Adjusting strain along [100] under uniaxial stress to reach a target volume per atom in CoIrRuW (Pmmm)

Calculations at the optB88-vdW level in CP2K are used here to find at which strain along [100] under uniaxial stress the volume per atom of CoIrRuW (Pmmm) equals 13.658 Å³, within 0.007 Å³. The available settings are -1.5, -0.75, 0, +0.75 and +1.5 %, and runs at settings in between are not possible.

A first run at 0 % comes out at 13.629 Å³.

Our value at this stage is too low, and stretching a crystal usually gives it more volume. The next setting is therefore +0.75 %, with a result of 13.663 Å³.

Here the result falls within the tolerance around the target 13.658 Å³, and the search ends.

An interpolation between the runs gives about +0.640 % for exactly 13.658 Å³.